**Which of the films that contain niobium has the ionisation energy we want**

Which of these 11 films that contain niobium has an ionisation energy of 6.510 eV, give or take 0.100 eV? We go through them one by one, computing the ionisation energy with r2SCAN in VASP. To start with, this is the band gap of each candidate from earlier calculations:

\begin{tabular}{lrrr}
\hline
candidate & crystal structure & film & band gap (eV) \\
\hline
NaNbO3(11-20) & R3c & 11.0 Å & 3.03 \\
NbInO4(001) & P2/c & 10.3 Å & 3.14 \\
MgTaNbO6(100) & P-42\_1m & 7.1 Å & 3.19 \\
Sc2TaNbO8(001) & Immm & 10.3 Å & 2.46 \\
Nb2O5(010) & Pmmn & 6.5 Å & 2.31 \\
NbSi2BiO8(100) & I-4m2 & 10.2 Å & 2.01 \\
LaNbO4(001) & I4\_1/a & 5.9 Å & 4.67 \\
Ba2YNbO6(110) & Fm-3m & 8.9 Å & 2.72 \\
NbN(110) & I4\_1md & 7.1 Å & 0.22 \\
LiNbO3(001) & C2/c & 4.9 Å & 3.40 \\
HfNbO4(100) & P-42\_1m & 9.6 Å & 0.56 \\
\hline
\end{tabular}

What guides the choice is a trend in earlier results for films that contain niobium: where the band gap is larger, the ionisation energy is mostly higher too.

Beginning with NbN(110), we get an ionisation energy of 2.765 eV.

The value is too low. The next choice is therefore LiNbO3(001), which has a larger band gap of 3.40 eV, and its result is 6.566 eV.

That matches the target of 6.510 eV, so this is the crystal the search was after.